The aim was to find which of 14 films that contain lithium had a band gap of 3.901 eV, within 0.200 eV. The band gap was calculated with PBEsol in Quantum ESPRESSO 7.5, one candidate at a time. Earlier calculations had already given the mean nearest-neighbour distance of every candidate. These values were as follows.

```
candidate        crystal structure                     film  mean nearest-neighbour distance (Å)
LiCl(001)                rock salt                    7.7 Å                                2.478
Na2Li8O5(111)                    –  13 Å, Na at the surface                                2.004
LiZnPS4(100)                   I-4                   14.3 Å                                2.128
Li3Al2GaO6(010)               C2/m                    4.3 Å                                1.862
LiBr(001)                rock salt                   13.5 Å                                2.646
Li4Mg(100)                    C2/m                   13.7 Å                                2.884
RbLiF2(001)                   C2/c                   11.6 Å                                2.041
LiAuSn2(10-10)               P-3m1                   15.0 Å                                2.677
Li2AgPb(110)                 F-43m                    7.0 Å                                2.744
Li3N(10-10)                 P6/mmm                   12.5 Å                                2.003
LiInO2(110)               I4_1/amd                    7.7 Å                                2.031
Li2GaPd(110)                 F-43m                   12.8 Å                                2.544
Li4Ag2PbSb(110)                  –   9 Å, Sb at the surface                                2.737
Li5In4(0001)                 P-3m1                    8.8 Å                                2.851
```

For films that contain lithium, earlier results showed that the band gap was mostly smaller where the mean nearest-neighbour distance was larger. The search made use of this.

Calculation began with Li4Mg(100), whose band gap came out at 0.000 eV.

A result that low called for a smaller mean nearest-neighbour distance. The next candidate, RbLiF2(001), with a mean nearest-neighbour distance of 2.041 Å, gave 5.214 eV.

The result exceeded the target, and LiZnPS4(100), whose mean nearest-neighbour distance was 2.128 Å, was chosen for its larger mean nearest-neighbour distance. It gave 2.510 eV.

The search was stopped at this point. Judged by the results and by the rule behind the search, the crystal sought should have had a mean nearest-neighbour distance from 2.041 Å to 2.128 Å. None of the untried candidates lay within these bounds. The closest value recorded, 5.214 eV, belonged to RbLiF2(001).